**A screen of crystals that contain nitrogen for a given minimum direct gap**

Which of 11 crystals that contain nitrogen has a minimum direct gap of 1.4 eV, within 0.1 eV? We calculate the minimum direct gap for one candidate at a time, with PBE in CP2K 2026.2. We did not relax the structures again. They had been relaxed with PBEsol before.

The table gives the known mean atomic mass of each candidate.

| candidate | structure | mean atomic mass (u) |
|---|---|---|
| YSc2In2N5 | Immm | 47.8 |
| Al3Ga2InN6 | Cm | 34.9 |
| Y2Al2Ga3N7 | R3m | 38.5 |
| Sc2AlN3 | Immm | 26.5 |
| Sc3GaN4 | R-3m | 32.6 |
| Al5InN6 | P3m1 | 27.8 |
| GaInN2 | R3m | 53.1 |
| AlN | zinc blende | 20.5 |
| Sc3BN4 | C2/m | 25.2 |
| Y5GaN6 | P-6m2 | 49.9 |
| AlGa2N3 | Imm2 | 34.7 |

The mean atomic mass helps us here. In earlier results for crystals that contain nitrogen, crystals with a higher mean atomic mass mostly had a smaller minimum direct gap.

The search begins with Al5InN6, which gives 1.6 eV. This is too high. So we pick a crystal with a higher mean atomic mass: Sc3GaN4, with 32.6 u. It gives 1.6 eV. Too high. We need a higher mean atomic mass, so we take AlGa2N3 (34.7 u). It gives 2.5 eV. The rule of thumb did not work for AlGa2N3. Its result lies further from the target. The mean atomic mass is only part of the story. We go on. Since the result is above the target, we pick YSc2In2N5, with a higher mean atomic mass of 47.8 u. Result: 1.2 eV. This lies below the target. So we move to a lower mean atomic mass. Y2Al2Ga3N7 has 38.5 u and gives 1.3 eV. This crystal meets the target of 1.4 eV. The search ends after five runs.